## Choosing the biaxial strain in the (0001) plane that gives CdSiN2 (R3m) a wanted in-plane stress

At which biaxial strain in the (0001) plane does the in-plane stress of CdSiN2 (R3m) come to 1.93 GPa, within 0.30 GPa? This is answered with calculations in VASP, using PBEsol. Calculations are available only at -1, -0.5, +0.5 and +1 %.

A first calculation at -0.5 % yields -1.37 GPa. At this point the value is too low. The relevant fact is that more stretching needs more tensile stress. This points to +0.5 % as the next setting. The run gives 1.32 GPa. The last step went the right way but not far enough. The next run is at +1 %, further on. It gives 2.58 GPa. No available setting meets the target. The results for +0.5 % and +1 % lie on either side of 1.93 GPa. Both miss the tolerance. The closest is +0.5 %, which gives 1.32 GPa. Straight-line interpolation puts the target at about +0.74 %.